## Finding the biaxial strain in the (001) plane that gives ZrCu (CsCl type) a target mean nearest-neighbour distance

Runs with CHGNet 0.3.0 in the chgnet package are used to find the biaxial strain in the (001) plane at which the mean nearest-neighbour distance of ZrCu (CsCl type) equals 2.845 Å within 0.001 Å. Calculations are available only at the following settings: -1.5, -0.75, 0, +0.75 and +1.5 %.

Starting at 0 %, the run gives 2.837 Å.

The value so far is too low. Since stretching a crystal usually moves its atoms apart, the next run moves to +1.5 %, which gives 2.844 Å.

The result is close enough to the target of 2.845 Å, and the search stops here.